# Adjustment of pressure to reach a specified density for Ta (bcc)

A target density of 17.346 g/cm³ for Ta (bcc), within 0.020 g/cm³, is approached by varying the pressure, with each run computed using PBEsol in VASP. No settings other than 0, 1.5, 3 and 4.5 GPa were available for the calculations.

An initial run at 1.5 GPa yields 17.113 g/cm³. The current value was too low. Given that pressure raises the density, a run at 3 GPa was carried out, and 17.229 g/cm³ was found. The target is estimated at roughly 4.5 GPa by a straight line through the last two points. The calculation is performed at the nearest available setting, 4.5 GPa, giving 17.343 g/cm³. The target of 17.346 g/cm³ is thus met within the tolerance, and no further runs were required.

The runs are summarized below in chronological order.

```
pressure (GPa)  density (g/cm³)
1.5                      17.113
3                        17.229
4.5                      17.343
```